The task is to find the strain along [0001] under uniaxial stress that gives Pt2SnSe6 (P-3m1) a density of 8.374 g/cm³. The result may differ from the target by 0.009 g/cm³. Each run uses PBE+D3(BJ) in VASP. Runs can be carried out at 0, +1, +2 and +3 % and at no other settings.

The first setting tried is +2 %. The calculation gives 8.264 g/cm³. The last value was too low. It is known that stretching a crystal usually lowers its density. We therefore try +1 %. With this setting the result is 8.322 g/cm³. Drawing a straight line through the last two results gives about +0.1 % for the target. The nearest setting available is 0 %. It yields 8.380 g/cm³. This is within the tolerance of the target. The search stops here.